The goal is to find the share of Fe replaced by Al that brings the lattice parameter a of FeNi (P4mm) to 2.504 Å, with a tolerance of 0.003 Å. Each run is a PBE calculation in VASP. Keep in mind that runs exist for 0, 6.25, 12.5 and 25 % only.

The first run, at 6.25 %, gives 2.515 Å. The result is too high, but a single run cannot tell us which way to move. A second run at 12.5 % gives 2.526 Å. This step took us further from the target, so we go to the other side, to 0 %, and get 2.505 Å. This lies within the tolerance of the target, so no further runs are needed.